Our question concerns In8Te2Se3S3 (P3m1): what share of In replaced by Al brings its mean nearest-neighbour distance to 2.60 Å, give or take 0.01 Å? To find out, we run LDA calculations in CP2K 2026.2. You are limited to the settings 0, 12.5, 50, 75 and 100 %, and no runs can be made at values in between.

The first calculation, at 0 %, yields 2.63 Å. Since the first run already sat at an end of the range and came out too high, the search can only move the other way. 50 % gives 2.53 Å.

If we draw a straight line through the two most recent results, it meets the target near 15 %. We therefore run at 12.5 %, the closest setting we can use, and get 2.60 Å. The result is within the accepted tolerance, so we can stop.